## Estimated Vickers hardness across crystals of three elements and the search for a target value

Using MACE-MPA-0 in MACE, the estimated Vickers hardness of 11 crystals of three elements is calculated one at a time until one comes to 5.2 GPa, within 0.1 GPa.

From earlier calculations, the bulk modulus of each candidate is already known. Here they are:

| candidate | structure | bulk modulus (GPa) |
|---|---|---|
| Ga3InAs4 | Cm | 56 |
| Ga3InN4 | Cm | 141 |
| In5SbAs4 | R3m | 48 |
| Ga3InP4 | Cm | 77 |
| In6P5N | P31m | 71 |
| GaInP2 | R3m | 70 |
| Al5SbP4 | I-4 | 88 |
| Al3Ga4As7 | Cm | 73 |
| GaInSb2 | P-4m2 | 45 |
| Al2In3As5 | Imm2 | 61 |
| Al4Sb3As | P-43m | 56 |

For crystals of three elements, earlier results suggest that the bulk modulus and the estimated Vickers hardness mostly rise together: a higher bulk modulus tends to mean a higher estimated Vickers hardness. I chose the candidates with this in mind.

I started with Ga3InN4, which gave 12.7 GPa. The result lies above the target. The next candidate was GaInP2, with a lower bulk modulus of 70 GPa, and it gave 5.1 GPa. Since that is close enough to 5.2 GPa, this crystal is the one the search was meant to find, and the search ends after two runs.